We want the share of Ba replaced by Sr at which the density of BaTiO3 (cubic perovskite) comes to 5.429 g/cm³, give or take 0.050 g/cm³, and we are finding it with r2SCAN in the unnamed plane-wave code. We can carry out the calculations at 0, 33.3, 66.7 and 100 %, and at no other settings.

At 100 %, the starting point, the result is 5.109 g/cm³.

A value that is too low from the very end of the range narrows things down to one side. Our next run therefore used 66.7 %, and it returned 5.444 g/cm³.

That is within the tolerance, so the search ends here after two runs.